**Determination of the share of S replaced by Se at which ZnS (wurtzite) attains a specified band gap**

The aim is a band gap of 1.98 eV (tolerance 0.04 eV) for ZnS (wurtzite), to be reached by adjusting the share of S replaced by Se. All runs are carried out with the unnamed code at the r2SCAN+D3(BJ) level. Only the settings 0, 16.7, 50, 83.3 and 100 % can be used for runs.

The search is begun at 83.3 %, where 2.09 eV is found. The value is above the target, and the direction of change is not yet known, so 50 % is tried next. It gives 2.37 eV. A straight line through the last two runs reaches the target at about 96 %. The nearest available setting, 100 %, gives 1.99 eV. The result agrees with the target, 1.98 eV, to within the tolerance. The search is therefore stopped.